Search among films that contain gallium for a given ionisation energy

Target: an ionisation energy of 4.80 eV, within 0.04 eV, among 8 films that contain gallium. Each candidate is calculated separately with r2SCAN+D3(BJ) in VASP. The calculations used structures previously relaxed with PBE.

The candidates and their band gap, taken from earlier calculations:

```
candidate         crystal structure                     film  band gap (eV)
AlGa4Sb5(11-20)                 R3m                    8.8 Å           0.83
Ga3SbAsP(010)                    Cm                    8.2 Å           1.25
Al2GaAs2N(100)                 Imm2                    3.8 Å           2.56
GaInS3(010)                      Cm                    7.6 Å           2.05
Al2Ga3P5(11-20)                 R3m                    7.8 Å           1.61
Ga3InN4(10-10)                    –  11 Å, In at the surface           0.63
AlGaInAs3(11-20)               P3m1                    8.3 Å           1.48
GaN(10-10)                 wurtzite                   11.2 Å           1.81
```

In earlier results for films that contain gallium, band gap and ionisation energy mostly rise together, with a larger band gap corresponding to a higher ionisation energy. Candidates are chosen accordingly.

The first candidate is AlGaInAs3(11-20). Its ionisation energy comes out as 5.35 eV. The value is above the target. The next candidate, AlGa4Sb5(11-20), has a smaller band gap (0.83 eV) and gives 4.82 eV. With a deviation from 4.80 eV inside the tolerance, this crystal is the one sought.